Required strain along [100] under uniaxial stress for a target volume per atom in Ti3TaSi4 (Pmmm)

For Ti3TaSi4 (Pmmm), which strain along [100] under uniaxial stress gives a volume per atom of 14.481 Å³ within 0.007 Å³? Calculations with PBEsol in VASP answer this. The run grid is fixed at -1.6, -0.8, 0, +0.8 and +1.6 %. Points between these settings cannot be run.

First run, at +0.8 %: 14.522 Å³. Current result: too high. From physics, stretching a crystal usually gives it more volume. So the search moves to −0.8 %. Result: 14.446 Å³.

The last two points, joined by a straight line, hit the target near −0.06 %. Next run: 0 %. Result: 14.485 Å³. The target was 14.481 Å³. This result is within the tolerance, so the search stops.